Among 12 crystals that contain hafnium, one is to be found whose refractive index equals 2.50 within a tolerance of 0.04. The candidates are calculated one after another, with PBEsol in VASP 6.6.1. For each candidate, the band gap has been calculated previously. These values are collected in the table.

| candidate | structure | band gap (eV) |
|---|---|---|
| HfTi2GeO8 | P3 | 3.563 |
| HfSiO4 | P-6m2 | 4.886 |
| ZrHf3O8 | P2/m | 3.733 |
| BaNaHfNbO6 | F-43m | 2.444 |
| HfSi2SnO8 | Cmmm | 2.780 |
| SrHfO3 | Cmcm | 3.961 |
| MgHfO3 | P4mm | 1.975 |
| HfTiS4 | I-4 | 1.625 |
| HfNbNO3 | P2_1 | 2.550 |
| HfSiO4 | P4/nbm | 4.000 |
| ZrHf2SnO8 | P1 | 3.381 |
| HfSO | P2_13 | 2.734 |

For crystals that contain hafnium, earlier results indicate that the refractive index is mostly lower where the band gap is larger. This trend is used in choosing the next candidate.

The first candidate is HfTi2GeO8, and its refractive index is found to be 1.65. A value below the target calls for a crystal with a smaller band gap. The choice falls on HfTiS4 (1.625 eV), which yields 2.52. This crystal meets the target within the tolerance, and no further candidates are examined after two runs.